Calculations with LDA in Elk 10.4.9 are used to determine the pressure at which Pt (fcc) has a Fermi velocity of 4.38 ×10⁵ m/s, to within 0.01 ×10⁵ m/s. Structural relaxation had been carried out beforehand with PBEsol, and these structures were used without change. Calculations are available only at the following settings: 0, 1.5, 3 and 6 GPa.

At 0 GPa, the initial run returns 4.35 ×10⁵ m/s. Starting from an end setting, the search obtained a value below the target, so only settings on the opposite side remain under consideration. Of these, 3 GPa is taken next and gives 4.41 ×10⁵ m/s. From a linear estimate based on the last two runs, the target should lie near 1.5 GPa. A run at the nearest available setting, 1.5 GPa, gives 4.38 ×10⁵ m/s. This meets the target of 4.38 ×10⁵ m/s within the tolerance, which concludes the search after three runs.

The table below lists every run described above, in the order in which it was carried out.

| pressure (GPa) | mean Fermi velocity (×10⁵ m/s) |
|---|---|
| 0 | 4.35 |
| 3 | 4.41 |
| 1.5 | 4.38 |